Using PBE in CP2K 2026.2, we search for the biaxial strain in the (001) plane at which the strain normal to the plane of TiO2 (rutile) equals 0.994 % within 0.100 %. The available settings are limited to -1.5, -0.75, +0.75 and +1.5 %.

The first run, at -0.75 %, gives 0.491 %. The value so far is too low. Since a crystal that is stretched in a plane usually gets thinner across it, the next run used -1.5 %, which gave 1.024 %. The target, 0.994 %, is met within tolerance. Search complete. By interpolation, the value would be exactly 0.994 % at about -1.458 %.